### Search among cadmium-doped crystals for a wanted maximum gap near the Fermi level

We searched 10 cadmium-doped crystals for one with a maximum gap near the Fermi level of 0.5 eV, within 0.1 eV, calculating the maximum gap near the Fermi level of each candidate in turn with r2SCAN in the unnamed code. We started from the change in volume per atom of the candidates, which earlier calculations had already provided, as given below.

```json
[
  {"candidate": "InAgO2", "crystal structure": "R-3m", "defect": "Cd-doped, cell of 28 atoms", "change in volume (%)": 0.333},
  {"candidate": "In3AgP2Se2", "crystal structure": "P-4m2", "defect": "Cd-doped, cell of 32 atoms", "change in volume (%)": -0.386},
  {"candidate": "In4SeS5", "crystal structure": "C2", "defect": "Cd-doped, cell of 40 atoms", "change in volume (%)": 0.170},
  {"candidate": "ZnAg2I4", "crystal structure": "Pmn2_1", "defect": "Cd-doped, cell of 28 atoms", "change in volume (%)": 1.238},
  {"candidate": "Al4GaAs5", "crystal structure": "Cm", "defect": "Cd-doped, cell of 50 atoms", "change in volume (%)": 0.780},
  {"candidate": "GaInAs2", "crystal structure": "R3m", "defect": "Cd-doped, cell of 28 atoms", "change in volume (%)": 1.117},
  {"candidate": "SiO2", "crystal structure": "rutile", "defect": "Cd-doped, cell of 48 atoms", "change in volume (%)": 4.090},
  {"candidate": "ZnAg2SiS4", "crystal structure": "Pc", "defect": "Cd-doped, cell of 32 atoms", "change in volume (%)": 1.706},
  {"candidate": "CrFeO3", "crystal structure": "R-3", "defect": "Cd-doped, cell of 40 atoms", "change in volume (%)": 1.600},
  {"candidate": "ScVO4", "crystal structure": "I4_1/a", "defect": "Cd-doped, cell of 24 atoms", "change in volume (%)": 11.733}
]
```

We used a trend seen in earlier results for cadmium-doped crystals: a larger change in volume per atom mostly went with a larger maximum gap near the Fermi level.

The calculation for the first candidate, Cd-doped SiO2, gave 5.9 eV. With the result too high, we chose Cd-doped In3AgP2Se2, whose change in volume per atom of -0.386 % was smaller. Its calculation gave 0.6 eV. This crystal met the requirement, and no further candidates were checked.